At which biaxial strain in the (0001) plane does the mean nearest-neighbour distance of CrNiSb (P-62m) reach 2.548 Å, within 0.001 Å? I answer this question with PBEsol calculations in VASP 6.6.1. For this question, I am limited to -0.5, 0, +0.5 and +1 %.

At +0.5 % the calculation gives 2.554 Å.

My result is too high at this point. Since stretching a crystal usually moves its atoms apart, the next setting should be −0.5 %. It gives 2.548 Å. That is close enough to the target of 2.548 Å, and I stop after two runs.